Which biaxial strain in the (001) plane brings the mean nearest-neighbour distance of TiSi2O6 (C222) to 1.653 Å, within 0.001 Å? CHGNet 0.3.0 calculations in the chgnet package are made at several settings to find out. The available settings are limited to -2, -1, 0, +1 and +2 %.

At 0 %, the first result is 1.651 Å. It is known that stretching a crystal usually moves its atoms apart. The value so far being too low, +1 % was chosen next and gave 1.653 Å. The value is close enough to the target, so no further run is needed. The search took two runs.